Let us find, among 13 crystals that contain oxygen, one whose density is 5.27 g/cm³ within 0.10 g/cm³. We calculate the candidates one by one with SevenNet-l3i5 in SevenNet 0.13.0.

The table below gives the mean atomic mass of each candidate, which is known beforehand.

```
candidate,mean atomic mass (u)
Na2CuO2 (Immm),28.3
KLiBi2O6 (R32),56.0
Sc2CO (R3m),29.5
TaNb5S4O4 (Pm),59.8
LaTiTaO6 (P312),51.5
LiMg14SbO16 (P4/mmm),22.7
MgCd3O4 (Cm),53.2
Y2SeO2 (I4/mmm),57.8
CaPb2O5 (C2/c),66.8
LaTiAl2O6 (P-3m1),33.7
In4Si2GeSnO14 (Cm),42.3
Sr2HfPbO6 (P4/m),65.7
Y2CN2O2 (P-3m1),35.7
```

Earlier results for crystals that contain oxygen show that those with a higher mean atomic mass mostly have a higher density. We use this to guide the choice.

The first candidate is CaPb2O5. Its density comes out as 6.87 g/cm³.

Too high a result points to a lower mean atomic mass, and MgCd3O4, at 53.2 u, is calculated next, yielding 5.59 g/cm³.

Drawing a straight line through the last two points, we expect the target near a mean atomic mass of 49.8 u. The closest candidate left is LaTiTaO6, at 51.5 u. Its result is 6.20 g/cm³.

The value for LaTiTaO6 went the wrong way. This shows that the mean atomic mass is only a rough guide. Since the result exceeds the target, the next candidate has a lower mean atomic mass. This is In4Si2GeSnO14 (42.3 u), which gives 5.27 g/cm³.

The result is close enough, so the search can stop here with this crystal.